At which share of Cl replaced by Br does the ionisation energy of TiCdCl6 (single layer) reach 7.403 eV, within 0.040 eV? Calculations with AM05 in SIESTA answer this. The available settings are 0, 16.7, 50, 83.3 and 100 %, and no others can be run.

The first run, at 83.3 %, gives 6.969 eV. This is below the target, and one run cannot tell which way to move. A second run at 16.7 % gives 7.430 eV. That lies within the tolerance around the target of 7.403 eV. The search stops here. Interpolated between the runs, 7.403 eV itself lies at about 20.6 %.